# Screen of crystals of space group F-43m by band gap

Among 8 crystals of space group F-43m, one with a band gap within 0.200 eV of 1.395 eV is sought. Calculations with PBE+D3(BJ) in GPAW are run for one candidate at a time. The table below lists the mean nearest-neighbour distance of each candidate, taken from earlier calculations.

| candidate | mean nearest-neighbour distance (Å) |
|---|---|
| RbClO4 | 1.7652 |
| Zn4SiSnO8 | 1.8918 |
| CsClO4 | 1.7871 |
| Be4TeSe7 | 2.2480 |
| Cd4SiSnO8 | 1.9532 |
| Be4TeO7 | 1.6602 |
| Be4TeS7 | 2.1129 |
| KClO4 | 1.7515 |

For crystals of space group F-43m, earlier results suggest that the band gap is mostly smaller where the mean nearest-neighbour distance is larger. Candidates are chosen with this in mind.

The first candidate is CsClO4, and its band gap comes out as 5.425 eV. With the result too high, Be4TeS7 follows, having a larger mean nearest-neighbour distance of 2.1129 Å. It gives 0.000 eV. With the result too low, Cd4SiSnO8 follows, having a smaller mean nearest-neighbour distance of 1.9532 Å. It gives 0.593 eV. Too low. The search turns to Zn4SiSnO8, whose mean nearest-neighbour distance of 1.8918 Å is smaller, and finds 1.353 eV. This is the crystal that was looked for, so the search ends here.